Which of 9 crystals of space group Cm that contain arsenic has an estimated Vickers hardness of 4.92 GPa, within 0.07 GPa? To answer this, candidates are calculated one after another with PBEsol in the unnamed plane-wave code. Values of mean nearest-neighbour distance from earlier calculations are collected for all candidates in the following table.

```
candidate,mean nearest-neighbour distance (Å)
In6SbAs4P,2.61
In4SbAsP2,2.59
AlGaIn2AsP3,2.42
AlGa2In3As2P4,2.44
Al4SbAs3,2.48
Al3InSbAs3,2.50
AlGaIn2Sb3As,2.60
AlB2SbAsP,2.14
AlIn2As2P,2.46
```

Among crystals of space group Cm that contain arsenic, a larger mean nearest-neighbour distance has mostly come with a lower estimated Vickers hardness in earlier results. The search used this to decide which candidate to try. In6SbAs4P is calculated first, with a result of 3.75 GPa. The result is below the target, so we choose a crystal with a smaller mean nearest-neighbour distance, namely Al3InSbAs3 (2.50 Å). It gives 4.95 GPa. The result matches the target of 4.92 GPa within the tolerance, so this crystal is the one sought.